Share of Te replaced by S as a control on the mean nearest-neighbour distance of ZnTe (zinc blende)

The task was to find the share of Te replaced by S that brought the mean nearest-neighbour distance of ZnTe (zinc blende) to 2.345 Å, within 0.020 Å. Calculations were done with PBE in GPAW. The available runs covered 0, 25, 50, 75 and 100 % and no other settings.

The search began at 75 %, with a result of 2.418 Å. The value was above the target, and the direction was not yet known, so we tried 50 % next. This gave 2.470 Å. The previous step led away from the target, so 100 % came next. It gave 2.357 Å. That result lay close enough to the target of 2.345 Å, so no further runs were made.